## Finding the strain along [0001] under uniaxial stress for a target minimum direct gap in AlIn2N3 (P-3m1)

The workflow varies the strain along [0001] under uniaxial stress for AlIn2N3 (P-3m1). It stops when the calculated minimum direct gap is within 0.030 eV of 1.271 eV. All runs use WC in FLEUR. The structures used here come from a prior relaxation with PBEsol. Calculations are restricted to the settings -2.4, -1.2, 0, +1.2 and +2.4 %.

A first calculation is made at +2.4 %. It returns 0.889 eV. With 0 %, the second run gives 1.160 eV. It is chosen because the first run, made at the end of the range, gave a value that is too low. Only one side of the range was left to search. The last two results define a straight line. This line meets the target at about −1.0 %. The next run uses the nearest setting, −1.2 %, and gives 1.280 eV. The target of 1.271 eV is reached within the tolerance. The search stops after three runs.